**Finding the share of O replaced by N that gives NbCrO4 (I-4m2) a target lattice parameter a**

I wanted to find the share of O replaced by N at which NbCrO4 (I-4m2) has a lattice parameter a of 3.854 Å, give or take 0.004 Å, and used PBEsol in VASP to get there. I can only run the calculations at 0, 5, 12.5 and 25 %, so the answer has to come from one of those settings.

My first run was at 0 %, which gives 3.873 Å. With the first run placed at one end of the range of settings and its result too high, all remaining candidates lie on a single side. Among them, 12.5 % comes next, and it gives 3.813 Å. Fitting a straight line to the last two points puts the target near 4.0 %, so I ran the closest available setting, 5 %, and got 3.855 Å. Since this is within the tolerance, I ended the search here.